At which pressure does the mean nearest-neighbour distance of ZnGeAsN (P3m1) come to 2.1204 Å, give or take 0.0030 Å? We answer this with PBE runs in VASP. The available settings are limited to 0, 2.5, 5 and 7.5 GPa, and the answer must be sought among these.

At 0 GPa the first run comes out at 2.1439 Å. With the value too high and knowing that pressure usually brings the atoms closer together, we step over to 5 GPa. That run gives 2.1121 Å. The target lies between the results at 0 GPa and 5 GPa, so next we tried 2.5 GPa, in between. It gives 2.1271 Å. No setting hits the target. 2.5 GPa and 5 GPa are neighbours and their results bracket 2.1204 Å, yet both miss the tolerance. Best of the two is 2.5 GPa with 2.1271 Å. Interpolating linearly, the target would be reached at about 3.6 GPa.